The pressure is sought at which the lattice parameter c of Si (R-3) comes to 5.512 Å (tolerance 0.010 Å). Method: PET-OMAD-S in UPET 0.3.1. Only the settings 0, 2.5, 5 and 7.5 GPa are available for runs.

At 0 GPa: 5.537 Å. Pressure usually shortens the lattice parameters. With the value too high, the search moves to 2.5 GPa, which gives 5.484 Å. No setting meets the tolerance. 0 GPa and 2.5 GPa are neighbours whose results bracket 5.512 Å, and the closer one is 0 GPa (5.537 Å). Linear interpolation puts the target near 1.2 GPa.